Which share of Al replaced by Zn brings the lattice parameter c of AlN (wurtzite) to 5.12 Å, within 0.01 Å? Calculations with PBEsol in VASP can answer this. No settings other than 0, 5.56, 12.5 and 25 % can be used for the runs.

At 0 %, the calculation gives 4.98 Å. With the first run at the end of the available range giving a value that is too low, all remaining settings lie on one side of it. Of these, 5.56 % is tried next and gives 4.99 Å. The direction was correct but the step too short, so I went on to 12.5 %, which gave 5.02 Å. Since the previous step helped but did not suffice, 25 % was tried next and gave 5.12 Å. This meets the target within the tolerance. The search is complete after four runs.

For completeness, the runs are listed here in the order in which they were done.

| share replaced (%) | c (Å) |
|---|---|
| 0 | 4.98 |
| 5.56 | 4.99 |
| 12.5 | 5.02 |
| 25 | 5.12 |